## Searching crystals that contain carbon for a chosen minimum direct gap

Which of 16 crystals that contain carbon has a minimum direct gap of 5.1 eV, within 0.2 eV? To answer this, we calculate the minimum direct gap with rev-vdW-DF2 in CP2K 2026.2, one candidate at a time. We start from the mean atomic mass, which is known for all candidates. It is listed here:

```
candidate    structure  mean atomic mass (u)
Li2CO3            C2/c                  12.3
SrP2C             R-3m                  40.4
SiPbC2           P-6m2                  64.8
GeSiC2             R3m                  31.2
CaMgC2O6           R-3                  18.4
HfSiC2             R3m                  57.6
SnC3             P-4m2                  38.7
HfTiC2             R3m                  62.6
AgCSN              R3m                  41.5
GeC3             P-4m2                  27.2
TiPbSeC            R3m                  86.5
SrAs2C            R-3m                  62.4
SiC3             P-4m2                  16.0
CdCN2             R-3m                  38.1
TiC        zinc blende                  29.9
GeSiC2           P-3m1                  31.2
```

Among crystals that contain carbon, earlier results show a general pattern: where the mean atomic mass is higher, the minimum direct gap is mostly smaller. This helps guide the search.

For the first candidate, CdCN2, the minimum direct gap is 2.3 eV. That is too low, so the next candidate should have a lower mean atomic mass: SiC3, at 16.0 u. It gives 2.0 eV. Here the result for SiC3 went the wrong way, against what the rule of thumb suggests. The mean atomic mass is therefore not all that counts. We continue with the search. As the value falls short of the target, a crystal with a lower mean atomic mass is chosen next. This is Li2CO3, at 12.3 u, and the result is 5.1 eV. That is close enough to 5.1 eV, and the search ends with this crystal.